### Finding the biaxial strain in the (001) plane that gives GaIn2P3 (I-4m2) a set density

Search over biaxial strain in the (001) plane for GaIn2P3 (I-4m2): the density should come to 4.587 g/cm³ within 0.007 g/cm³. Calculations: SevenNet-0, SevenNet 0.13.0. The available settings are -3, -2, -1 and 0 %, and no runs can be made at other values.

The first run, at 0 %, gives 4.444 g/cm³. The last result is too low, and stretching a crystal usually lowers its density. The next run therefore uses -2 % and gives 4.538 g/cm³.

On a straight line through the last two runs, the target falls at about -3.0 %. The run at -3 %, closest to that, gives 4.589 g/cm³. That is near enough to 4.587 g/cm³, so the search ends after three runs.